# Control of the density of SiGe (Pmma) by biaxial strain in the (010) plane

We sought the biaxial strain in the (010) plane at which the density of SiGe (Pmma) reaches 4.027 g/cm³, within 0.009 g/cm³, using rSCAN calculations in GPAW. Calculations are available only at -3, -2, -1 and 0 %.

At 0 %, the first calculation gave 3.908 g/cm³. So far the result is too low. It is known that stretching a crystal usually lowers its density. The search therefore moves to −2 %. There the value is 4.029 g/cm³. This lies within the tolerance of the target value. No further runs are needed.